Screening crystals of space group P3m1 that contain antimony by maximum zone-centre phonon frequency without LO shift

The task is to find, among 10 crystals of space group P3m1 that contain antimony, a crystal whose maximum zone-centre phonon frequency without LO shift is 328.77 cm⁻¹ within 10.00 cm⁻¹. Each candidate is calculated in turn with LDA, using CP2K 2026.2. Before the search, the mean nearest-neighbour distance of each candidate is known from previous calculations, as listed below.

```
candidate   mean nearest-neighbour distance (Å)
Bi2SbTe3                                  3.057
CuBiSbCl                                  2.527
AlGa3Sb4                                  2.624
AgSbI4                                    3.022
Bi2SbSe3                                  2.888
Al3BiSbAs                                 2.558
GaIn2Sb3                                  2.711
Al2SbP                                    2.432
Al2GaSbAs2                                2.468
Ga3SbPN                                   2.199
```

Earlier results hold a useful trend for crystals of space group P3m1 that contain antimony. Their maximum zone-centre phonon frequencies without LO shift mostly fall as their mean nearest-neighbour distances rise, so a larger mean nearest-neighbour distance points to a lower maximum zone-centre phonon frequency without LO shift, and this guides the choice.

First comes Bi2SbTe3, whose maximum zone-centre phonon frequency without LO shift is 157.77 cm⁻¹. The result is too low. With a smaller mean nearest-neighbour distance of 2.624 Å, AlGa3Sb4 is next and gives 328.51 cm⁻¹. This crystal is the one sought, and the search ends.